# Share of Pb replaced by Ta and the formation energy of SiGe4Pb3 (P-43m): locating a target value

Exercise: at which share of Pb replaced by Ta does the formation energy of SiGe4Pb3 (P-43m) reach 0.38 eV/atom, within 0.05 eV/atom? We answer this with calculations using PBE in GPAW. A calculation is possible at 0, 33.3, 66.7 and 100 %, but at no other setting.

The first run is at 100 %. It gives 0.88 eV/atom. Since the first run sits at the end of the range and gives a value that is too high, only one direction is open. We try 33.3 %. This gives 0.47 eV/atom. We moved in the right direction but fell short. We go on to 0 %. The result is 0.23 eV/atom. The answer is that no available setting works. The target 0.38 eV/atom lies between the results of the neighbours 0 % and 33.3 %, and both are outside the tolerance. The closest is 33.3 %, giving 0.47 eV/atom. A straight line through the two results reaches the target near 21 %.